The task is to set the pressure so that the c-axis Drude plasma energy of LaC2 (I4/mmm) is 7.09 eV, give or take 0.03 eV. We use PBEsol calculations in SIESTA. The runs are limited to 0, 4, 8 and 12 GPa.

The first result, at 0 GPa, is 6.56 eV.

The search started at one end of the range, and the result was too low. That leaves only the settings on one side. I chose 8 GPa for the next run. The result was 6.89 eV.

From the last two runs, a straight line puts the target near 12.8 GPa. We use 12 GPa, which is nearest. This gives 7.07 eV.

This result is within the tolerance. The search took three runs in total.

Table of all runs, in the order they were carried out:

| pressure (GPa) | c-axis Drude plasma energy (eV) |
|---|---|
| 0 | 6.56 |
| 8 | 6.89 |
| 12 | 7.07 |